# Looking through silver-doped crystals for a target change in volume per atom

We look for a crystal among 11 silver-doped crystals whose change in volume per atom is 1.162 %, within 0.060 %. The change in volume per atom is calculated with PET-MAD-S 1.6, using UPET, for one candidate after the other. The distance to the site's neighbours of each candidate is known from earlier calculations and is listed below.

```
candidate  crystal structure                                                                defect  mean distance to neighbours (Å)
Al2CuRh                 Pmm2                                            Ag-doped, cell of 24 atoms                             2.67
InPt5P                P4/mmm                                            Ag-doped, cell of 28 atoms                             2.86
Ir3Mo               P6_3/mmc                                            Ag-doped, cell of 24 atoms                             2.77
Cu2ZnSnS4              I-42m                                            Ag-doped, cell of 32 atoms                             2.50
YIr2             cubic Laves                                            Ag-doped, cell of 24 atoms                             2.71
AlRu               CsCl type                                            Ag-doped, cell of 32 atoms                             2.68
PtRu5                  P-6m2  Ag-doped, +1.5% biaxial strain in the (0001) plane, cell of 24 atoms                             2.75
LaAu                    Cmcm   Ag-doped, −0.5% biaxial strain in the (001) plane, cell of 24 atoms                             3.17
AlGaAu                  R-3m                                            Ag-doped, cell of 24 atoms                             2.64
CoPtSi2               Pmn2_1                                            Ag-doped, cell of 32 atoms                             2.61
In2Hg5Te8              I-4m2                                            Ag-doped, cell of 30 atoms                             2.76
```

Among silver-doped crystals, earlier results suggest that the change in volume per atom is mostly smaller when the distance to the site's neighbours is larger. The search makes use of this trend.

The first candidate is Ag-doped PtRu5, with a change in volume per atom of 0.510 %. That is too low. Moving to a smaller distance to the site's neighbours, we take Ag-doped CoPtSi2, whose distance to the site's neighbours is 2.61 Å. Its result is 0.567 %. The value falls short of the target, so we go to a smaller distance to the site's neighbours. For Ag-doped Cu2ZnSnS4 (distance to the site's neighbours 2.50 Å), the result is 1.153 %. Since this is close enough to 1.162 %, we have found the crystal and stop here after three runs.